I want to find which of 10 films with (100) faces that contain bromine has an ionisation energy of 7.0 eV, within 0.1 eV. I calculate the ionisation energy one candidate at a time with PBE in Quantum ESPRESSO.

From earlier calculations I already have the band gap for every candidate, listed below.

```
candidate	crystal structure	film	band gap (eV)
BaBrCl(100)	P4/nmm	4.9 Å	5.2
CsPbBr3(100)	I4/mcm	12.5 Å	2.3
TiBrCl(100)	P4/nmm	4.6 Å	0.3
KAlBrF3(100)	–	7 Å, Br at the surface	4.4
Cu3I2Br(100)	Imm2	4.2 Å	1.8
SrBiBrO2(100)	Cmcm	11.7 Å	1.5
SrBr2(100)	Pnma	5.8 Å	4.5
Na5Br4Cl(100)	I4/mmm	4.2 Å	3.9
PbSbBrO2(100)	I4mm	3.9 Å	2.6
Ag2IBr(100)	P4/nmm	8.6 Å	1.5
```

In earlier results for films with (100) faces that contain bromine, the band gap and the ionisation energy mostly rise together, with a larger band gap usually meaning a higher ionisation energy. This guides my choice. Starting with PbSbBrO2(100), I obtain an ionisation energy of 5.7 eV. Too low, so I move to a larger band gap and pick SrBr2(100) (4.5 eV). The result is 6.9 eV. That matches the target of 7.0 eV, so the search ends here after two runs.